We look for the pressure that brings the lattice parameter a of Al3NiPt (P3m1) to 4.04 Å within 0.01 Å, calculating with PBEsol in VASP 6.6.1. Within this protocol, a run can be made at each of 0, 4, 8, 12 and 16 GPa, and at no setting outside this list.

A first calculation at 0 GPa returns 4.11 Å. So far the result is too high. It is known that pressure usually shortens the lattice parameters. The search therefore continues with 4 GPa, and the calculation returns 4.07 Å. A straight line through the last two runs reaches the target at about 7.0 GPa. The nearest available setting is 8 GPa, which gives 4.04 Å. With this the target of 4.04 Å is met within the tolerance, and the search is complete.

Each run mentioned above appears once in the table below, in the order of execution.

| pressure (GPa) | a (Å) |
|---|---|
| 0 | 4.11 |
| 4 | 4.07 |
| 8 | 4.04 |